To find out at which share of Fe replaced by Mn the net spin moment per atom of Fe (bcc) equals 1.45 μB to within 0.08 μB, a series of optB86b-vdW+SOC calculations was run in VASP. These calculations start from crystal structures which had been relaxed with PBEsol beforehand. Only the settings 0, 25, 50 and 100 % were available for the runs.

At 25 %, the first calculation gives 1.78 μB. This is too high, and one run alone does not show which way to go, so a second run was made at 0 %, which gives 2.09 μB. A straight line through the last two runs reaches the target at about 52 %, so the next run was made at the nearest available setting, 50 %, which gives 1.50 μB. This is close enough to the target of 1.45 μB, so the search ended after three runs.